Search for the pressure that brings the Debye temperature of ZnO (wurtzite) to 362 K, within 4 K, using PBEsol calculations in Quantum ESPRESSO. Only 0, 4, 8 and 12 GPa can be run, and nothing else is available.

Run 1, at 12 GPa, gives 327 K. A value below the target at the end of the range leaves only one direction open. The run with 8 GPa comes next and gives 349 K. A straight line through the last two runs reaches the target at about 5.6 GPa. Nearest available setting is 4 GPa, which gives 370 K. No setting meets the tolerance. 4 GPa and 8 GPa are neighbours and the target of 362 K lies between their results, but neither is close enough. Closest is 4 GPa, at 370 K. A straight line between the two reaches the target at about 5.5 GPa.

For reference, the full list of runs, in the sequence they were done:

```
pressure (GPa)	elastic Debye temperature (K)
12	327
8	349
4	370
```